Which of 11 crystals that contain carbon has a shear modulus of 73.75 GPa, within 6.00 GPa? We calculate the shear modulus with PET-OMat-S in UPET 0.3.1, one candidate after another.

Earlier calculations give the formation energy of each candidate, as the following table lists.

```
candidate,formation energy (eV/atom)
ScVAlC (P-6m2),-0.4737
Mg3ZnC4N8 (C2),-0.5188
TiNbCN (I4_1md),-1.0696
Ge2Pb3C (I-4m2),0.7522
In5C3N (P6_3mc),0.7783
Ta8NbWC10 (P2/m),-0.5380
TiNbWC2 (R3m),-0.5029
Si9C (Cm),0.1040
VIn2CS (P-6m2),0.1844
Zr3CN2 (Immm),-1.5601
Ta5WC6 (C2/m),-0.4877
```

For crystals that contain carbon, earlier results link a higher formation energy to a mostly lower shear modulus, and the search relies on this link.

For the first candidate, In5C3N, the calculation yields 49.03 GPa. The value falls short of the target, so we move to Ge2Pb3C, whose formation energy of 0.7522 eV/atom is lower. It gives 18.26 GPa. The rule of thumb fails for Ge2Pb3C, whose result moves away from the target. Other factors besides the formation energy play a part. Since the result is too low, the next candidate has a lower formation energy. We choose VIn2CS (0.1844 eV/atom) and obtain 22.75 GPa. The result is too low. A lower formation energy points to ScVAlC, with -0.4737 eV/atom, and the calculation gives 70.50 GPa. The result matches the target within the tolerance, which identifies this crystal as the one sought.